Our question concerns Zr2TiPtSi4 (Pm): what biaxial strain in the (001) plane brings its volume per atom to 16.447 Å³, give or take 0.020 Å³? To find out, we run r2SCAN calculations in VASP. The calculations in this exercise can only be run at the following settings: -3, -2, -1 and 0 %.

The first calculation, at 0 %, yields 16.799 Å³. Our current result is too high, and we know that stretching a crystal usually gives it more volume. This tells us which side of the range to search, and the next run, with −1 %, gives 16.662 Å³. Fitting a straight line through the last two runs, we expect the target at about −2.6 %, so the next run is at −3 %, the nearest possible setting. It gives 16.434 Å³. This lies within the tolerance of the target, so the search ends here.